At which thickness of a film with (110) faces does the band gap of GaAs (zinc blende) come to 1.696 eV, within 0.040 eV? The following runs with HSE06@PBE in GPAW settle this. All structures were first relaxed with PBE and then used as they were. The available settings are 4.1, 8.2, 12.2 and 16.3 Å. Calculations at any other setting cannot be requested.

The search begins with a run at 16.3 Å, which gives 1.350 eV. Since the first run already sat at one end of the range and fell short, the search can only continue in one direction. The next run uses 12.2 Å and returns 1.498 eV. The last step went the right way but not far enough, so the next run is at 4.1 Å, further on. It gives 2.241 eV. The runs at 4.1 Å and 12.2 Å fall on either side of the target. At 8.2 Å, which lies between them, the result is 1.717 eV. This meets the target within the tolerance, and the search is complete after four runs.